Tuning the lattice parameter c of HgBr2 (Cmc2_1) by pressure

This section records a search for the pressure at which the lattice parameter c of HgBr2 (Cmc2_1) equals 11.56 Å to within 0.04 Å. All runs used SevenNet-l3i5+D3(BJ) in SevenNet. The answer has to come from runs at 0, 1.5, 3 and 4.5 GPa, as I cannot run at any other setting.

The first run, at 1.5 GPa, gives 11.90 Å. The current value is too high. From physics, pressure usually shortens the lattice parameters. The next setting is therefore 3 GPa, and there the value is 11.68 Å. The linear estimate from the last two runs is about 3.8 GPa. I used 4.5 GPa, the nearest setting available, and it gives 11.55 Å. I accepted this value, since it lies within the tolerance, and made no further runs.